To find which of 12 crystals that contain gold has a Fermi velocity within 0.3 ×10⁵ m/s of 8.5 ×10⁵ m/s, I calculated the candidates in turn with LDA, using Quantum ESPRESSO 7.5. The structures themselves come from an earlier relaxation with r2SCAN.

For guidance I used the known mean atomic mass of each candidate, given in this table.

| candidate | structure | mean atomic mass (u) |
|---|---|---|
| GaAuSe2 | P-3m1 | 106.16 |
| LaAu | Cmcm | 167.94 |
| CuAu3 | Pmm2 | 163.61 |
| YNbCoAu | Amm2 | 109.43 |
| CoAuSn2 | P-3m1 | 123.33 |
| InAu3 | Pmm2 | 176.43 |
| AgAu3 | Pmm2 | 174.69 |
| GaAuTe2 | P-3m1 | 130.47 |
| YTlAu2 | Heusler | 171.81 |
| NiAuO2 | R-3m | 71.92 |
| GaAuS2 | P-3m1 | 82.70 |
| Au3Pd | Pmm2 | 174.33 |

From what we already know about crystals that contain gold, a higher Fermi velocity usually comes with a higher mean atomic mass. That guided the next pick.

1. I began with YNbCoAu and found a Fermi velocity of 3.4 ×10⁵ m/s.
2. That was too low. I tried Au3Pd next, with a mean atomic mass of 174.33 u, which is higher, and found 8.5 ×10⁵ m/s.

That makes this the crystal I was after, matching 8.5 ×10⁵ m/s closely enough.